Search for the share of Cd replaced by Mg that gives Cd6Te5Se (Cm) a target density

The question is at which share of Cd replaced by Mg the density of Cd6Te5Se (Cm) reaches 5.00 g/cm³, within 0.10 g/cm³. Calculations with MACE-MPA-0+D3(BJ) in MACE answer it. Only the settings 0, 33.3, 50, 83.3 and 100 % are available for runs.

Run 1: 50 %. Result: 4.72 g/cm³. This is below the target. A second point is needed to see the trend. It is taken at 33.3 % and gives 5.04 g/cm³.

The condition is fulfilled. No further runs are needed. Interpolating between the runs gives about 35.4 % for exactly 5.00 g/cm³.